We calculate the transverse speed of sound of 9 crystals that contain nitrogen one after another, with PET-MAD-S 1.6 in UPET 0.3.1, until one lands within 0.07 km/s of 3.77 km/s.

The volume per atom of each candidate is known from earlier calculations and appears below.

| candidate | structure | volume per atom (Å³) |
|---|---|---|
| Zr2SnN4 | Imma | 13.4 |
| Nb4CN3 | Pmm2 | 10.9 |
| Y2GaIn3N6 | Cm | 15.7 |
| Sc2AlN3 | Immm | 10.3 |
| Ga5InN6 | P4/mmm | 10.0 |
| Al4B2P5N | P1 | 15.5 |
| ScN | zinc blende | 14.4 |
| SiGe5N8 | R-3m | 9.6 |
| Mg4HfN4 | P-43m | 12.9 |

Among crystals that contain nitrogen, earlier results show that a larger volume per atom mostly goes with a lower transverse speed of sound. This guides the choice. The first calculation treats Ga5InN6 and yields 4.18 km/s. That is too high, so the next candidate has a larger volume per atom: Nb4CN3, at 10.9 Å³. It gives 4.77 km/s. The result for Nb4CN3 moves away from the target, against the rule of thumb, so the volume per atom does not decide everything. Since the value is too high, we choose Mg4HfN4, whose volume per atom is larger at 12.9 Å³. Its result is 4.20 km/s. By a straight line through the last two results, the target lies near a volume per atom of 14.4 Å³. Closest among those left is ScN with 14.4 Å³, and it gives 3.72 km/s. This is the crystal sought. The search takes four runs in all.